### Finding the strain along [1-100] under uniaxial stress that gives Ba2SrTi3O9 (P3m1) a chosen volume per atom

We want to find the strain along [1-100] under uniaxial stress at which Ba2SrTi3O9 (P3m1) has a volume per atom of 12.75 Å³, give or take 0.01 Å³. To do so, we run calculations with MACE-MPA-0+D3(BJ) in MACE 0.3.16. It helps to keep in mind that the calculations cover just -2, -1, 0, +1 and +2 %, and nothing beyond these settings.

We begin at -2 %, which gives 12.62 Å³. The value so far is too low. Since stretching a crystal usually gives it more volume, the next setting to try is -1 %, on the side this points to. It gives 12.68 Å³.

A linear estimate from the last two runs puts the target near +0.2 %. The nearest setting we can use is 0 %, and it yields 12.75 Å³. This result is within the tolerance, which brings the search to an end.

Here are the same runs again, set out in a table in the sequence in which they were done.

```
strain (%)  volume per atom (Å³)
-2                         12.62
-1                         12.68
0                          12.75
```